### Finding the biaxial strain in the (100) plane that gives CuHgSBr (Pmma) a chosen volume per atom

We want to find the biaxial strain in the (100) plane at which CuHgSBr (Pmma) has a volume per atom of 25.52 Å³, within 0.02 Å³. To find it, we use calculations with PBE, carried out in GPAW. Calculations are available only at the following settings: 0, +1, +2 and +3 %.

The search begins at 0 %, where the result is 25.21 Å³. The value so far is too low. Since stretching a crystal usually gives it more volume, the next setting should lie on the side this indicates, so we try +2 %. It gives 25.53 Å³. This is within the tolerance of the target, so the search ends here. Interpolated between the runs, the value would equal 25.52 Å³ at about +1.94 %.